### Search for the share of In replaced by Ga at which AlIn3O6 (R3) reaches a set Debye temperature

The question is at which share of In replaced by Ga the Debye temperature of AlIn3O6 (R3) reaches 502.4 K, within 9.0 K. I answer it with PBEsol calculations in the unnamed code. The protocol allows runs at 0, 33.3, 66.7 and 100 % and at no other settings.

I start at 33.3 %. The result is 547.9 K.

This is too high. With only one run, I cannot tell which way to go, so I try 66.7 % next. It gives 586.1 K.

That was the wrong direction. Next I take 0 %, on the other side, with a result of 498.1 K.

The result lies within the tolerance. I end the search after three runs.

Interpolated between the runs, the value of exactly 502.4 K lies at about 2.9 %.